Biaxial strain in the (0001) plane as a handle on the mean nearest-neighbour distance of TiTa8AlC6 (P-6m2)

The goal is a mean nearest-neighbour distance of 2.2835 Å, within 0.0010 Å, for TiTa8AlC6 (P-6m2). The setting to adjust is the biaxial strain in the (0001) plane, and each run uses PBEsol in VASP. You may choose from -1.2, 0, +1.2 and +2.4 %, and no other settings are possible.

The search begins at 0 %, which gives 2.2743 Å. So far the result is too low, and it is known that stretching a crystal usually moves its atoms apart. The search therefore continues with +1.2 % and obtains 2.2840 Å. With this, the result is within the tolerance and we stop after two runs.